Using PBEsol in VASP 6.6.1, we search for the biaxial strain in the (001) plane at which the band gap of GeSnO4 (Cmmm) equals 0.756 eV within 0.010 eV. The settings you can choose from are 0, +1, +2 and +3 %, and nothing in between can be run.

Starting at 0 %, we obtain 0.930 eV. Our first run sat at the end of the range of settings, and its value came out too high. Only settings on one side remain, so we try +2 % next, which gives 0.749 eV. That meets the target of 0.756 eV within the tolerance, and the search ends.